Which biaxial strain in the (100) plane gives Cs2CdPbBr6 (P4/mmm) the wanted mean nearest-neighbour distance

At what biaxial strain in the (100) plane does the mean nearest-neighbour distance of Cs2CdPbBr6 (P4/mmm) reach 3.0493 Å, within 0.0030 Å? Calculations with r2SCAN in VASP 6.6.1 answer this. Calculations can be run at -1.5, 0, +1.5 and +3 % and at no other settings.

The first run, at 0 %, gives 3.0386 Å. So far the result is too low. Since stretching a crystal usually moves its atoms apart, the search moves to +1.5 %. The value there is 3.0512 Å. This is within the tolerance of the target. The search ends.